To find the thickness of a film with (110) faces that brings the mean nearest-neighbour distance of Si2N2O (Cmc2_1) to 1.6590 Å, within a tolerance of 0.0010 Å, a sequence of PBEsol calculations was run with the unnamed code. Only the settings 4.7, 9.4, 14.1 and 18.8 Å are accessible to the calculations, which restricts the comparison to these points.

The opening run is made at 18.8 Å and returns 1.6617 Å. A value that is too high at the very end of the range leaves only the settings on one side to be tried, and the search accordingly moved to 9.4 Å, where the result was 1.6539 Å. The target lies between the results at 9.4 Å and 18.8 Å, so the next run is made at 14.1 Å, in between, and gives 1.6590 Å. The result is therefore close enough to the target, and the search concluded after three runs.